# Search over pressure for a target lattice thermal conductivity at 300 K in FeSi (P2_13)

To find the pressure at which the lattice thermal conductivity at 300 K of FeSi (P2_13) comes to 27.3 W/(m K) within 0.2 W/(m K), we ran PBEsol calculations in VASP. Only the settings 0, 1.5, 3, 4.5 and 6 GPa were available for the runs.

The first run, at 0 GPa, gave 23.5 W/(m K). After the first run at the end of the range gave too low a value, the only settings left were on one side of it. We ran 1.5 GPa next. The result was 24.4 W/(m K). Following a straight line through the last two points, the target should be reached near 6.3 GPa. We used 6 GPa, the nearest available setting, and obtained 27.3 W/(m K). With that, the target was met and the search was closed.

The following table lists the runs in the order in which they were done.

| pressure (GPa) | lattice thermal conductivity at 300 K (W/(m K)) |
|---|---|
| 0 | 23.5 |
| 1.5 | 24.4 |
| 6 | 27.3 |